### Finding a crystal with a wanted longitudinal speed of sound among crystals of space group Pmm2

This search goes through 15 crystals of space group Pmm2 looking for a longitudinal speed of sound of 8.75 km/s within 0.10 km/s. The longitudinal speed of sound of each candidate comes from a separate MACE-MPA-0 calculation in MACE. For every candidate the mean atomic mass is known in advance, as shown here.

```
candidate     mean atomic mass (u)
TaPtIrW                     188.02
NiCu4PdSn2                   82.09
Al3Ga3As5N                   56.56
TiNbPb2O6                    65.12
FeCuRe2                     122.95
ScTaAlGa                     80.65
BaTi2SnO6                    44.78
MgZnHg2Se4                  100.84
MgZn2HgSe4                   83.94
TiNbN2                       42.20
Zn2Cd2GeSnO8                 48.21
NbCrW2C4                     70.08
Al3InSbAs2P                  62.29
Hg4Te2SeS                   146.07
FeCo2Ni                      58.10
```

Among crystals of space group Pmm2, a higher mean atomic mass has mostly gone with a lower longitudinal speed of sound in earlier results, and the search uses this to choose candidates.

Our first calculation is for Hg4Te2SeS, with a result of 2.78 km/s. Too low, so we pick a candidate with a lower mean atomic mass. TiNbN2 has 42.20 u and gives 8.79 km/s. The result lies within the tolerance, which makes this crystal the answer.